### Screening crystals that contain chlorine by Fermi velocity

The question is which of 9 crystals that contain chlorine has a Fermi velocity of 2.00 ×10⁵ m/s, within 0.10 ×10⁵ m/s. The Fermi velocity is calculated for one candidate at a time with r2SCAN+rVV10 in VASP. The mean atomic mass of each candidate is already known and is listed below.

```
candidate         mean atomic mass (u)
ZrCl (R-3m)                      63.34
FeCl2 (R-3m)                     42.25
ScCl (R-3m)                      40.20
BaPbNCl (Pmm2)                   98.50
FeCoPCl (Pmm2)                   45.30
MoCl (R-3m)                      65.70
YCl (CsCl type)                  62.18
YCl (R-3m)                       62.18
HgCl (CsCl type)                118.02
```

For crystals that contain chlorine, earlier results suggest that a higher mean atomic mass mostly goes with a higher Fermi velocity, and the choice of candidates follows this. The first candidate is ScCl, and its Fermi velocity comes out as 1.15 ×10⁵ m/s. That is too low, so the next candidate should have a higher mean atomic mass: FeCoPCl, with 45.30 u. It gives 2.45 ×10⁵ m/s. The last two results, on a straight line, call for a mean atomic mass near 43.53 u. FeCl2 comes closest with 42.25 u and gives 1.64 ×10⁵ m/s. Summary after three runs: the search found no crystal. With 2.00 ×10⁵ m/s as the target, the search rule and the results in hand place the wanted mean atomic mass between 42.25 u and 45.30 u, and no remaining candidate has a value there. The closest result was 1.64 ×10⁵ m/s, for FeCl2.